# Determination of the biaxial strain in the (100) plane that gives Si3Ge3N8 (Pm) a specified minimum direct gap

For Si3Ge3N8 (Pm), the biaxial strain in the (100) plane is sought at which the minimum direct gap equals 4.980 eV within a tolerance of 0.005 eV. The minimum direct gap is calculated with HSE06@PBE using GPAW. The underlying structures are those obtained from an earlier relaxation with PBEsol. Calculations are available only at -1.5, -1, -0.5 and 0 %.

The search begins at -1.5 %, where the result is 5.006 eV.

A value that is too high at the very edge of the range leaves only one direction open. Accordingly, -1 % is tried next, with a result of 4.983 eV. This lies within the tolerance, and no further runs are required.